Which of 10 crystals of two elements has a volume per atom of 8.2 Å³, within 0.9 Å³? We calculate the volume per atom for one candidate at a time, with r2SCAN in the unnamed code.

We already have the mean atomic mass for all of them, as listed below.

```
candidate           mean atomic mass (u)
AgCl (NiAs type)                    71.7
HgTe (Imm2)                        164.1
HgTe (I-4m2)                       164.1
NiSb (NiAs type)                    90.2
NbH2 (P6_3/mmc)                     31.6
PbTe (NiAs type)                   167.4
VGe3 (Pm-3n)                        67.2
AlCo (rock salt)                    43.0
CsTi3 (Cu3Au type)                  69.1
CsH (I4/mmm)                        67.0
```

We can use a trend from earlier results: in crystals of two elements, a higher mean atomic mass usually comes with a larger volume per atom.

The first candidate is AlCo, with a volume per atom of 13.3 Å³. To come down, we choose NbH2, whose mean atomic mass is lower, at 31.6 u. Its result is 7.9 Å³. So this is the crystal we wanted, found after two runs.